Problem: find the pressure at which the density of Si5Ge (P3m1) reaches 2.81 g/cm³ within 0.01 g/cm³. The density is calculated with PBE in GPAW. Runs can be performed at 0, 1, 2, 3 and 4 GPa, and at no other setting.

Run 1: at 1 GPa, result 2.84 g/cm³. The current result is too high, and pressure raises the density. The search therefore moves to 0 GPa. Result: 2.81 g/cm³. The deviation from 2.81 g/cm³ is within the tolerance. The search is complete after two runs.